Which of the crystals that contain scandium comes closest to a target minimum direct gap

Which of these 14 crystals that contain scandium has a minimum direct gap of 2.878 eV, give or take 0.100 eV? One candidate at a time, LAK calculations in VASP answer that. For each candidate, the mean nearest-neighbour distance is available from earlier calculations:

\begin{tabular}{lrr}
\hline
candidate & structure & mean nearest-neighbour distance (Å) \\
\hline
ScAlN2 & P3m1 & 1.947 \\
ScInO3 & R3m & 2.105 \\
ScZnAsSe & R3m & 2.531 \\
Sc2TeO2 & I4/mmm & 2.360 \\
Sc3AlN4 & P-43m & 2.014 \\
Sc2Ge2O7 & C2/m & 1.815 \\
LaScAl2O6 & R32 & 1.975 \\
ScGa2N3 & Immm & 2.123 \\
Sc2AlBiO6 & R3 & 2.021 \\
ScAl2N3 & Immm & 2.046 \\
ScIn2N3 & Immm & 2.301 \\
ScAl2In3N6 & P31m & 1.998 \\
KScTeS & R3m & 2.882 \\
ScInBN3 & P3m1 & 2.118 \\
\hline
\end{tabular}

For crystals that contain scandium, earlier results suggest that a larger mean nearest-neighbour distance usually comes with a smaller minimum direct gap, so the choice follows that trend.

1. Starting with ScAlN2, the result is 3.629 eV.
2. Since the result is above the target, I picked ScGa2N3, with a larger mean nearest-neighbour distance of 2.123 Å, and got 2.373 eV.
3. Based on a straight line through the previous two results, a mean nearest-neighbour distance of about 2.052 Å should do it. That makes ScAl2N3 (2.046 Å) the best choice left, and it gives 2.947 eV.

This crystal matches 2.878 eV within tolerance, which ends the search.